Finding the share of As replaced by N that gives Al2Ga3InAs6 (P31m) a chosen lattice parameter a

The share of As replaced by N is varied until the lattice parameter a of Al2Ga3InAs6 (P31m), calculated with PBEsol in VASP, lies within 0.070 Å of 5.784 Å. Calculations are available only at 0, 33.3, 66.7, 83.3 and 100 %.

At 0 %, the first run gives 7.005 Å.

At the first setting, which lies at one end of those available, the value is too high. It follows that the next candidate is 33.3 %. This run gives 6.488 Å.

By a straight line through the last two points the target lies at about 79 %. The run at 83.3 %, nearest to it, gives 5.777 Å.

This is within the tolerance, so the search ends after three runs.